For IrMoO5 (Amm2), I searched for the biaxial strain in the (001) plane that sets its density to 6.40 g/cm³, within 0.02 g/cm³, using SevenNet-l3i5 in SevenNet. I could only run the calculations at -1.5, 0, +1.5 and +3 %, so the answer has to come from those settings.

My first run, at 0 %, gives 6.53 g/cm³. So far the value was too high. It is well established that stretching a crystal usually lowers its density, so the next setting to try was +3 %, and it gave 6.27 g/cm³. The linear estimate from the last two runs is about +1.5 %. The nearest setting I can use is +1.5 %, which gives 6.40 g/cm³. That result lies within the tolerance, so three runs were all it took.